This search looks for a crystal with an elastic constant C12 of 12.8 GPa, within 2.0 GPa, among 11 crystals of space group P-43m that contain sulfur. Each candidate is calculated separately with PBEsol as implemented in GPAW.

Earlier calculations give the following values of mean nearest-neighbour distance for the candidates.

| candidate | mean nearest-neighbour distance (Å) |
|---|---|
| Mn4Se3S | 2.4379 |
| K4SnS4 | 2.7534 |
| Tl4SnS4 | 2.7413 |
| Rb4SnS4 | 2.8158 |
| Ag4SO | 2.0912 |
| Zn3CdS4 | 2.3523 |
| Mg4Se3S | 2.5053 |
| Cs4SnS4 | 2.8877 |
| NbCu3S4 | 2.3176 |
| Cd3HgS4 | 2.5234 |
| Cu4SO | 1.8872 |

Within crystals of space group P-43m that contain sulfur, earlier results associate a larger mean nearest-neighbour distance mostly with a lower elastic constant C12, which guides the choice.

Cd3HgS4 is calculated first. Its elastic constant C12 is 55.5 GPa.

The result is too high. The next candidate therefore has a larger mean nearest-neighbour distance: Cs4SnS4, at 2.8877 Å, which gives 9.1 GPa.

A linear estimate from the last two results puts the target near a mean nearest-neighbour distance of 2.8587 Å. The nearest remaining candidate is Rb4SnS4 (2.8158 Å), which yields 9.3 GPa.

As the result lies below the target, K4SnS4 is chosen next for its smaller mean nearest-neighbour distance of 2.7534 Å. It yields 11.6 GPa.

The value is within the tolerance of the target, so this is the crystal that was looked for, and four runs were needed.